For C (P6_3/mmc), the pressure is sought at which the volume per atom equals 5.558 Å³ within a tolerance of 0.005 Å³. The calculations use PET-MAD-S 1.6+D3(BJ) in UPET. At settings other than 0, 2, 4, 6 and 8 GPa, no runs could be done.

The calculation at 2 GPa serves as a starting point and gives 5.588 Å³. The current result is too high, and pressure lowers the volume per atom. This fixes the side on which the next setting is chosen. At 6 GPa the calculation gives 5.535 Å³. A straight line through the last two runs reaches the target at about 4.3 GPa. The nearest available setting is 4 GPa, which gives 5.561 Å³. This result is close enough to the target of 5.558 Å³, so the search stops here, after three runs in total.